This search looks for the strain along [001] under uniaxial stress that gives Li2IrO3 (C2/m) a volume per atom of 13.009 Å³, within 0.007 Å³. All runs use vdW-DF-cx in SIESTA. Calculations can be done for 0, +1, +2 and +3 % and for no other settings.

Starting point: 0 %. Result: 12.911 Å³. The result is too low. From physics, stretching a crystal usually gives it more volume. That points to +1 % as the next setting. +1 % gives 12.977 Å³. The last step went the right way but not far enough. The next run is at +3 %. It gives 13.050 Å³. By a straight line through the last two results, the target lies near +1.9 %. +2 % is the closest setting available. It yields 13.008 Å³. This lies within the tolerance. The search ends.